Screening crystals that contain gallium for a target volume per atom

Among 10 crystals that contain gallium, we searched for one with a volume per atom of 13.3 Å³, within 0.7 Å³, calculating one candidate at a time with VASP 6.6.1 at the PBE level.

Each candidate's mean atomic mass, known in advance, is listed below.

| candidate | structure | mean atomic mass (u) |
|---|---|---|
| GaBiSe3 | P6_3/mmc | 103 |
| Sc2GaP3 | P6/mmm | 42 |
| GaIr | CsCl type | 131 |
| GaTl2 | I4/mmm | 159 |
| Sc2GaN3 | P6mm | 34 |
| GaInPb3 | cubic perovskite | 161 |
| GaH | P4/mmm | 35 |
| Ga2InO | P4/mmm | 68 |
| Al2Ga3Sb5 | I-4m2 | 87 |
| Al5GaN6 | Cmmm | 24 |

The choice among the candidates is guided by earlier results for crystals that contain gallium, in which a higher mean atomic mass mostly came with a larger volume per atom. Calculated first, Sc2GaP3 has a volume per atom of 28.6 Å³. With the result above the target, we turned to Sc2GaN3, whose mean atomic mass of 34 u is lower, and found 12.9 Å³. This matches the target of 13.3 Å³ within the tolerance, so this crystal is the one in question.